## A target transverse speed of sound among crystals of space group P2_1/c

This search looks for a crystal with a transverse speed of sound of 2.1 km/s, within 0.1 km/s, among 9 crystals of space group P2_1/c. The transverse speed of sound is calculated with PBEsol in the unnamed code, one candidate at a time.

The table below gives the known volume per atom of each candidate. The values are taken from earlier calculations.

```
candidate,volume per atom (Å³)
SrMgO4,11.9
ZrS2,19.9
ZrSe2,22.7
ZrO2,11.6
Ca2SnO4,15.1
NaSb,29.1
IrSnSe,20.0
RbSeCF3,21.8
SrSnS2,25.4
```

Earlier results for crystals of space group P2_1/c show that those with a larger volume per atom mostly have a lower transverse speed of sound. This guides the choice of candidates.

Candidate one is ZrO2. It yields 3.9 km/s. The value exceeds the target. A crystal with a larger volume per atom is chosen next: ZrSe2, at 22.7 Å³. It gives 2.2 km/s. The sought crystal has been found. No further candidates are checked.